The question here is at which biaxial strain in the (010) plane the density of AuGe4 (Ccce) reaches 8.470 g/cm³, within 0.020 g/cm³. I answered it with r2SCAN calculations in the unnamed plane-wave code. We were limited to runs at -1.2, 0, +1.2 and +2.4 %.

A first run is made at 0 %. It gives 8.514 g/cm³. So far the result is too high. Since stretching a crystal usually lowers its density, the next setting should be +1.2 %. The run with +1.2 % gives 8.407 g/cm³. The settings 0 % and +1.2 % are neighbours. The target of 8.470 g/cm³ lies between their results. Neither result is within the tolerance. The closest one is 0 %, with 8.514 g/cm³. A straight line between the two results reaches the target at about +0.5 %.